**Searching among crystals of space group I-42m for a crystal with a chosen effective electron mass**

Which of 13 crystals of space group I-42m reaches an effective electron mass of 0.140 mₑ, within 0.010 mₑ? To answer this, the effective electron mass is computed with LDA in GPAW for one candidate at a time.

For each candidate, the minimum direct gap is known from previous calculations. The values are as follows.

```
candidate   minimum direct gap (eV)
Mg2GaAgS4                       2.0
ZnCu2SiSe4                      0.4
Mg2AlCuTe4                      1.5
Li2ZnSnS4                       1.7
Mg2AlCuSe4                      1.5
In4AsP3                         0.4
Al4AsP3                         1.4
MgCu2SiS4                       1.7
ScAl2BiO6                       2.7
Al4GeSb2Se                      0.7
Ga3AlAs4                        0.8
ScGaCu2S4                       1.1
Li2CdSnS4                       1.8
```

In earlier results for crystals of space group I-42m, crystals whose minimum direct gap is larger mostly have an effective electron mass that is larger, which serves as a guide for the selection. The search starts with Li2CdSnS4, and the calculation gives 0.229 mₑ. Since the result lies above the target, a crystal with a smaller minimum direct gap is taken next: Mg2AlCuTe4, at 1.5 eV, which gives 0.140 mₑ. Since the result lies within the tolerance around the target of 0.140 mₑ, this crystal is the one sought, and the search is complete.